Biaxial strain in the (11-20) plane needed to reach a target minimum direct gap in In2S3 (R-3c)

We look for the biaxial strain in the (11-20) plane at which the minimum direct gap of In2S3 (R-3c) equals 0.65 eV, allowing a tolerance of 0.02 eV. The answer comes from calculations with PBE+D3(BJ) in VASP 6.6.1. Before these calculations, the structures had been relaxed with another method, PBEsol. Calculations are available only at the following settings: -1.5, 0, +1.5 and +3 %.

Run one is made at 0 %. It gives 0.82 eV. The value is above the target. One run alone does not show the direction, so we try +3 % next and obtain 0.52 eV.

Drawing a straight line through the last two points gives about +1.7 % for the target. The nearest setting we can use is +1.5 %. It gives 0.65 eV. This is close enough to 0.65 eV to stop, after three runs in total.